The aim of this search is to find the biaxial strain in the (0001) plane at which the mean nearest-neighbour distance of Zr2CdHgS6 (R32) reaches 2.497 Å, within 0.002 Å. Each run is a PET-OMAD-S calculation in UPET 0.3.1. Runs are available only at the following settings: -1.6, -0.8, 0, +0.8 and +1.6 %.

The first run, at 0 %, gives 2.478 Å.

So far the value is too low. It is known that stretching a crystal usually moves its atoms apart, and this points to +1.6 % as the next setting. The run there returns 2.498 Å. That is close enough to the target of 2.497 Å, and the search stops after two runs.